Target: a volume per atom of 30.5 Å³ for Y (hcp), within 0.1 Å³. Variable: pressure. Method: PET-OMAD-S in UPET 0.3.1. The available settings are limited to 0, 1, 2 and 4 GPa.

First run, at 0 GPa: 31.3 Å³.

Pressure lowers the volume per atom. With the value too high, the next run uses 1 GPa and gives 30.5 Å³. This meets the target. Result: 1 GPa, 30.5 Å³, after two runs.